Finding the biaxial strain in the (0001) plane at which TaNbAg2O6 (R3) reaches a target in-plane stress

To answer at which biaxial strain in the (0001) plane the in-plane stress of TaNbAg2O6 (R3) reaches 3.84 GPa within 0.50 GPa, runs with PET-OMat-S+D3(BJ) in UPET 0.3.1 are carried out. Only the settings -2, -1, +1 and +2 % were available for the runs.

Starting at −2 %, the calculation gives −5.02 GPa.

It is known that more stretching needs more tensile stress. With the present value too low, the next run therefore uses +1 %, which yields 2.11 GPa.

A straight line through the last two runs reaches the target at about +1.7 %. The nearest available setting is +2 %, and it gives 4.11 GPa.

Since this result is close enough to the target of 3.84 GPa, the search ends.